**Selecting from crystals of space group R-3 by minimum direct gap**

Goal: among 11 crystals of space group R-3, find one with a minimum direct gap of 2.161 eV within 0.100 eV. Each candidate is calculated in turn with LDA using SIESTA. Geometries come from an earlier relaxation with PBE.

Listed below: the known mean atomic mass of all candidates.

```
candidate,mean atomic mass (u)
ZnGeO3,37.20
AlInO3,37.96
TaAg2AsO6,56.76
Na2TaAsO6,39.78
Al2O3,20.39
ZnSnO3,46.42
ZnSiO3,28.29
BePdF6,28.68
AlGaO3,28.94
Li2NbBiO6,41.18
AlBiO3,56.79
```

The choice is guided by earlier results for crystals of space group R-3: where the mean atomic mass is higher, the minimum direct gap is mostly smaller.

With ZnSnO3 as the starting point, the result is 1.343 eV. That is too low, so a crystal with a lower mean atomic mass is next: Na2TaAsO6, whose mean atomic mass is 39.78 u. It gives 2.217 eV. With a result matching 2.161 eV, this crystal is the one looked for. It took two runs.